Question: which of 11 crystals of two elements has a shear modulus of 88.78 GPa, within 4.00 GPa? The shear modulus is calculated with PBE in SIESTA, one candidate at a time. The table lists the volume per atom of each candidate, as known from earlier calculations.

```
candidate   structure  volume per atom (Å³)
Ta3Nb           Fm-3m                18.232
GaN              R-3m                12.529
LuBi        rock salt                30.221
BaLi5          P6/mmm                28.240
SiGe         wurtzite                22.328
SrO         rock salt                17.452
GaP          wurtzite                21.275
WO3            P6/mmm                15.304
SnF2         fluorite                16.782
HfOs        CsCl type                17.370
Pt3Sn      Cu3Au type                16.913
```

The choice is guided by earlier results for crystals of two elements: a larger volume per atom has mostly come with a lower shear modulus.

The first candidate, GaP, gives 49.70 GPa.

The result is too low. Next comes SnF2, whose volume per atom is smaller (16.782 Å³). It gives 15.68 GPa.

SnF2 breaks the rule of thumb and moves away from the target. Since volume per atom is not all that counts, the search goes on. To go up, the next choice is GaN, whose volume per atom of 12.529 Å³ is smaller. It gives 86.85 GPa.

This crystal is the one the search was looking for.